In this part we want to find the biaxial strain in the (0001) plane at which the mean nearest-neighbour distance of Cd2TeSe (P3m1) reaches 2.718 Å, within 0.002 Å. To answer this we ran calculations with r2SCAN in VASP. The runs were limited to -1.5, 0, +1.5 and +3 %, so no other settings were available to us.

We started at 0 % and got 2.706 Å. Our current value is too low. From physics we expect that stretching a crystal usually moves its atoms apart. Following that, we chose +1.5 %, and it gave 2.719 Å. That is within the tolerance, so the search stops here.